**Matching a target band gap among crystals of three elements**

The question is which of 14 crystals of three elements has a band gap of 1.528 eV, to within 0.200 eV. We answer it with HSE06@PBE calculations in GPAW 26.7.0, one candidate at a time. All crystal structures are relaxed beforehand with PBE.

For every candidate, the mean atomic mass is already known and appears in the following table.

| candidate | structure | mean atomic mass (u) |
|---|---|---|
| GaBO3 | R-3c | 25.71 |
| TlAu3S2 | C2/m | 143.23 |
| Al2SiO5 | Pnma | 20.26 |
| HfSiO4 | I4_1/a | 45.10 |
| Zr3Sn3N8 | R3 | 52.99 |
| YNbO4 | P2/c | 40.97 |
| CaMgO2 | Fd-3m | 24.10 |
| HfSiO4 | P-3m1 | 45.10 |
| Zn2SiO4 | I-42d | 31.83 |
| Mg2ZnO3 | Cmc2_1 | 27.00 |
| KMgF3 | cubic perovskite | 24.08 |
| WSO6 | P4mm | 38.99 |
| Al3As2N | I-4m2 | 40.80 |
| InI3O9 | P6_3 | 49.19 |

For crystals of three elements, earlier results link a higher mean atomic mass to a smaller band gap in most cases, which directs the search.

1. The search begins with CaMgO2, which yields 5.887 eV.
2. This is too high, so we turn to a crystal with a higher mean atomic mass: Zr3Sn3N8, with 52.99 u, gives 2.018 eV.
3. The value exceeds the target, and we choose TlAu3S2, whose mean atomic mass is higher at 143.23 u. It gives 1.451 eV.

This crystal meets the requirement, and no further candidates need checking.